For InP (wurtzite), we look for the strain along [11-20] under uniaxial stress at which the band gap equals 1.076 eV within 0.004 eV. Each run uses r2SCAN in the unnamed code. Our calculations admit no settings other than -2.4, -1.6, -0.8 and 0 %.

The first run, at 0 %, gives 1.098 eV.

An extreme setting starts the search, and its result exceeds the target. This leaves candidates on one side only. Among them, -1.6 % comes next and gives 1.045 eV.

A straight line through the two latest runs meets the target near -0.66 %. The closest setting on offer is -0.8 %. It returns 1.074 eV.

The value falls within the tolerance, which concludes the search.